**The strain along [110] under uniaxial stress that gives BaSrHfSnO6 (F-43m) a chosen volume per atom**

For BaSrHfSnO6 (F-43m), the volume per atom depends on strain along [110] under uniaxial stress. The aim is a value of 13.892 Å³, within 0.008 Å³. The calculations are done with PBEsol in VASP 6.6.1. The settings at which a calculation may be performed are restricted to -0.75, 0, +0.75 and +1.5 %.

The search begins at -0.75 %. There the value is 13.798 Å³. So far the result was too low. It is known that stretching a crystal usually gives it more volume. That pointed to 0 % as the next setting. The run gave 13.846 Å³. Draw a straight line through the last two results. It meets the target near +0.72 %. The closest setting is +0.75 %, which gives 13.897 Å³. This is within the tolerance. The search ends here.

Here are all the runs described above. They are listed in the order they were made.

```
strain (%)  volume per atom (Å³)
-0.75                     13.798
0                         13.846
0.75                      13.897
```